**Matching a target electronic permittivity within crystals of space group P2_1**

The search covers 10 crystals of space group P2_1 for an electronic permittivity of 5.50, within 0.10. Each candidate is run separately with PBE in VASP. Each candidate's minimum direct gap, taken from earlier calculations:

| candidate | minimum direct gap (eV) |
|---|---|
| HfSiN2O | 3.726 |
| LuNbO4 | 2.996 |
| CsPH2O4 | 5.190 |
| CsSbH2O4 | 2.838 |
| CsAsH2O4 | 3.907 |
| Al2GaAsN2 | 2.007 |
| TiSiN2O | 2.441 |
| Zn2SiGeN4 | 2.536 |
| ZrSiN2O | 3.243 |
| ZrGeO4 | 3.015 |

Since a larger minimum direct gap has mostly meant a lower electronic permittivity for crystals of space group P2_1 in earlier results, the next candidate is picked by its minimum direct gap.

1. HfSiN2O comes first. Its electronic permittivity is 3.97.
2. Since the result falls short of the target, the next candidate is chosen with a smaller minimum direct gap. This is LuNbO4, with a minimum direct gap of 2.996 eV, and its calculation yields 5.56.

This is the crystal that was wanted, and the search ends.